Among 12 crystals of space group P2, we looked for one with a mean nearest-neighbour distance of 1.889 Å, within 0.040 Å. The mean nearest-neighbour distance was calculated with SevenNet-l3i5 in SevenNet 0.13.0, candidate by candidate. Each candidate came with a known mean atomic mass, shown below.

<table>
<tr><th>candidate</th><th>mean atomic mass (u)</th></tr>
<tr><td>SiGe2PbO8</td><td>42.38</td></tr>
<tr><td>BaCaAl7Ga</td><td>43.60</td></tr>
<tr><td>LaScTa2O8</td><td>56.15</td></tr>
<tr><td>TiSiGeO6</td><td>27.18</td></tr>
<tr><td>HfSiGeO6</td><td>41.69</td></tr>
<tr><td>SiGe2SnO8</td><td>35.00</td></tr>
<tr><td>CrCo2WO8</td><td>40.14</td></tr>
<tr><td>Si3SnO8</td><td>27.58</td></tr>
<tr><td>Cu5Au5Sn2</td><td>128.33</td></tr>
<tr><td>ZrHfTiGeO8</td><td>43.18</td></tr>
<tr><td>Ti2TaSi4Ge2</td><td>59.36</td></tr>
<tr><td>ZrSiGeO6</td><td>31.99</td></tr>
</table>

We relied on a trend seen in crystals of space group P2. Where the mean atomic mass was higher, the mean nearest-neighbour distance was mostly larger too. The next candidate was picked on that basis. First came LaScTa2O8. Its mean nearest-neighbour distance was 1.992 Å. This was too high. We picked BaCaAl7Ga, with a lower mean atomic mass of 43.60 u. The result was 2.802 Å. BaCaAl7Ga did not follow the rule. Its result moved away from the target. Mean atomic mass alone did not decide the outcome. We continued. Since the value exceeded the target, the next candidate had a lower mean atomic mass. This was Si3SnO8 (27.58 u), which gave 1.797 Å. Below the target. A crystal with a higher mean atomic mass was needed. We took ZrSiGeO6 (31.99 u), which gave 1.707 Å. The value for ZrSiGeO6 went the wrong way. Mean atomic mass did not explain everything. We kept searching. Since the value lies below the target, I choose a crystal with a higher mean atomic mass. This is ZrHfTiGeO8 (43.18 u), which gives 1.943 Å. The linear estimate gave a mean atomic mass of about 40.62 u. CrCo2WO8, at 40.14 u, was the nearest candidate left. Its result was 1.882 Å. That was within the tolerance, so this crystal was the one sought. No more crystals were tried.